Among 12 crystals of space group Pm, a crystal with a formation energy of -1.15 eV/atom, within 0.02 eV/atom, was sought. Candidates were calculated one after another using rev-vdW-DF2 in VASP.

The candidates and their known mean atomic mass were as follows.

| candidate | mean atomic mass (u) |
|---|---|
| ZrMoTe3Se | 108.2 |
| Ti2WMoS8 | 52.7 |
| ReMo3TeSe2S5 | 76.7 |
| Ge3PbTe4 | 116.9 |
| Pt4Te6SeS | 138.1 |
| Ge3SnSe4 | 81.6 |
| Hg4SeS3 | 122.2 |
| Ta3WTe7Se | 141.6 |
| Ge2Sn6Te2Se5S | 96.2 |
| TiSiP2I2 | 65.3 |
| Bi2Sb6SeS11 | 79.0 |
| Re4Te5SeS2 | 127.2 |

Earlier results for crystals of space group Pm showed that those with a higher mean atomic mass mostly had a higher formation energy. This guided the choice of candidates. The search began with ZrMoTe3Se, whose formation energy came out as -0.57 eV/atom. Since the last result exceeded the target, Ti2WMoS8 was tried next, as its mean atomic mass of 52.7 u was lower. It gave -1.15 eV/atom. This crystal was accepted as the one sought, which ended the search.